The strain along [11-20] under uniaxial stress is varied for TiNbSnS6 (P3m1). The aim is a transverse strain of 0.44 %, with a tolerance of 0.04 %. VASP 6.6.1 computes each run with PBE+D3(BJ). The search is limited to the settings -2, -1, +1 and +2 %.

A run at +2 % comes first. It returns −0.43 %.

The value so far is too low. We know that a crystal that is stretched in one direction usually shrinks across it. The next setting is therefore +1 %. It gives −0.21 %.

From the last two runs, a straight line gives about −2.0 %. We take −2 %, the nearest setting. It returns 0.42 %.

This matches the target of 0.44 % within the tolerance. The search ends after three runs.

Below is the complete list of runs, in the order in which they were done.

| strain (%) | transverse strain (%) |
|---|---|
| 2 | −0.43 |
| 1 | −0.21 |
| −2 | 0.42 |